## Tuning the in-plane stress of TiNiO3 (R3c) by biaxial strain in the (0001) plane

Using PBE in VASP, we looked for the biaxial strain in the (0001) plane at which the in-plane stress of TiNiO3 (R3c) comes to 2.7 GPa, allowing a deviation of 0.6 GPa. The available runs are restricted to -2, -1, +1 and +2 %, and intermediate settings were not computed.

The search began at +2 %, where the value is 5.6 GPa.

Given that more stretching needs more tensile stress, a value that is too high points toward +1 %, and the run there gave 2.9 GPa.

The target, 2.7 GPa, is thus reached within the tolerance after two runs, and the search ends.